Candidates: 10 crystals of space group P-62m. The shear modulus of each is calculated in turn with PET-OMAD-S in UPET 0.3.1 until one reaches 39.9 GPa within 5.0 GPa. Candidate mean nearest-neighbour distances from earlier calculations are tabulated below.

<table>
<tr><th>candidate</th><th>mean nearest-neighbour distance (Å)</th></tr>
<tr><td>CaAgGe</td><td>2.8078</td></tr>
<tr><td>NbAlWN3</td><td>1.9581</td></tr>
<tr><td>Ti6Ga2B</td><td>2.5078</td></tr>
<tr><td>CaInGe</td><td>2.8967</td></tr>
<tr><td>Rh5Mo</td><td>2.6606</td></tr>
<tr><td>TaMoSi</td><td>2.5467</td></tr>
<tr><td>Pd5Mo</td><td>2.7110</td></tr>
<tr><td>Ta2WN3</td><td>2.0547</td></tr>
<tr><td>NaLi5</td><td>3.1433</td></tr>
<tr><td>Hf3Ga2Cu4</td><td>2.5143</td></tr>
</table>

Earlier results for crystals of space group P-62m show that a larger mean nearest-neighbour distance mostly goes with a lower shear modulus. This guides the choice among crystals of space group P-62m. Candidate 1: TaMoSi. Result: 115.1 GPa. The result is above the target, so the next candidate has a larger mean nearest-neighbour distance: NaLi5, at 3.1433 Å. It gives 3.8 GPa. A straight line through the last two results places the target at a mean nearest-neighbour distance of about 2.9498 Å. Of the remaining candidates, CaInGe is nearest, at 2.8967 Å, and gives 18.3 GPa. Since the value falls short of the target, CaAgGe is chosen next for its smaller mean nearest-neighbour distance of 2.8078 Å. Result: 27.6 GPa. From a straight line through the two latest results, the target corresponds to a mean nearest-neighbour distance of about 2.6902 Å. The next candidate is Pd5Mo, at 2.7110 Å, with a result of 72.1 GPa. The mean nearest-neighbour distance window set by the results and the search rule, 2.7110 Å to 2.8078 Å, contains no untried candidate, so the search ends without a match. The closest result was for CaAgGe, which gave 27.6 GPa.